The question is simple: for which share of Ir replaced by Co does the lattice parameter a of Ir (fcc) come to 3.8008 Å, within a margin of 0.0200 Å? Calculations with PBEsol in VASP supply the answer. Any answer has to come from a short list, since runs are available at 0, 25, 75 and 100 % and nowhere in between.

Starting at 100 %, we obtain 3.4616 Å.
The search began at an extreme setting, and the result came out too low. That leaves settings on one side only. Trying 75 % next gives 3.5481 Å.
A linear estimate from the last two runs points to roughly 2 %, so the next run is at 0 %, the nearest available, giving 3.8331 Å.
The target lies between the results at 0 % and 75 %, so the next run is at 25 %, between the two. It gives 3.7486 Å.
The target of 3.8008 Å falls in the gap between two neighbouring settings, 0 % and 25 %, and neither result is within the tolerance. The search therefore stops with 0 % as the closest, at 3.8331 Å. Drawing a straight line between the two results suggests the target would be met at about 10 %.